The goal is an electron affinity of 4.05 eV, within 0.03 eV. There are 13 sheets that contain selenium to choose from, and each is calculated with PBE+D4 in VASP only when needed. Before these calculations, the structures had been relaxed with another method, PBE+D3(BJ).

From earlier calculations, the band gap is already known for each candidate:

```
candidate,form,band gap (eV)
Ga2SeS,2 layers,1.751
Ga2TeSe,4 layers,0.650
BiSbSe2I2,2 layers,1.401
As2Se3,4 layers,0.630
P2Se3,single layer,1.805
GaSe,4 layers,1.180
In3Se2S,2 layers,1.191
Sb2Se3,2 layers,0.734
Bi2Sb2Te3Se3,single layer,0.716
In2SeS,2 layers,1.263
Bi4Te3Se3,2 layers,0.536
Bi2Te2Se,3 layers,0.373
BiSb3Te4Se2,single layer,0.700
```

To pick the next candidate, we use a trend seen in earlier results for sheets that contain selenium: a larger band gap mostly comes with a smaller electron affinity.

The first candidate is Sb2Se3, with an electron affinity of 4.22 eV.

The result is too high, so the search moves to a larger band gap. For GaSe, with 1.180 eV, the value is 4.04 eV.

Since the result lies within the tolerance, the search is over and this crystal is the one sought.